Task: find the pressure at which the lattice parameter a of AgIrW2 (Pmm2) reaches 2.774 Å, within 0.002 Å. We answer this with PBE calculations in SIESTA 5.4.2. The available settings are 0, 3, 6 and 12 GPa. No other values can be used.

The search starts at 0 GPa, with a result of 2.784 Å.
The value so far is too high. Since pressure usually shortens the lattice parameters, we move to 3 GPa. It gives 2.774 Å.
We are close enough to 2.774 Å now, so we stop. In total we made two runs.